### Strain along [001] under uniaxial stress required for a target mean nearest-neighbour distance in ZrHfC2 (P4/mmm)

Calculations with PBEsol in SIESTA determine the strain along [001] under uniaxial stress at which the mean nearest-neighbour distance of ZrHfC2 (P4/mmm) comes to 2.29 Å, within 0.01 Å. The available settings are limited to -3.6, -2.4, -1.2 and 0 %.

Starting at −3.6 % gives a value of 2.24 Å.

It is known that stretching a crystal usually moves its atoms apart. The value so far being too low, −1.2 % was chosen next and gave 2.29 Å. This is within the tolerance. The search ends after two runs.